## Screening of crystals that contain selenium for a target density

The search concerns which of 11 crystals that contain selenium has a density of 7.20 g/cm³ to within 0.10 g/cm³. Candidates are evaluated one by one using PBEsol in VASP.

The candidates are listed below together with their known mean atomic masses.

| candidate | structure | mean atomic mass (u) |
|---|---|---|
| Ba2SeS | P4/mmm | 96 |
| VCuSeS | Pmm2 | 56 |
| Hg8Se3S5 | P3m1 | 125 |
| GaInCu2Se4 | I-4 | 78 |
| Se3S | Im-3m | 67 |
| MgZnSn2Se4 | Pm | 80 |
| W2Se3O3 | Cmmm | 82 |
| NaLi7Se4 | P-43m | 32 |
| Zn2GaCuSe4 | R3m | 72 |
| LiTaSe3 | R-3c | 85 |
| VPbSe3 | cubic perovskite | 99 |

Earlier results for crystals that contain selenium show that a higher mean atomic mass mostly goes with a higher density, and this trend is used to guide the choice of candidates.

The first candidate, Se3S, yields a density of 5.48 g/cm³. The value falls short of the target, so a candidate with a higher mean atomic mass is chosen. For Ba2SeS (96 u), 4.78 g/cm³ is obtained. The result for Ba2SeS moves away from the target, contrary to the rule of thumb, indicating that mean atomic mass alone does not determine the outcome. The search is continued. A higher mean atomic mass is sought next because the value is too low, and Hg8Se3S5, with a mean atomic mass of 125 u, gives 7.76 g/cm³. Since this result is too high, a crystal with a lower mean atomic mass is selected next: VPbSe3, with 99 u, which gives 7.19 g/cm³. This result is within the tolerance, so this crystal was identified as the one sought.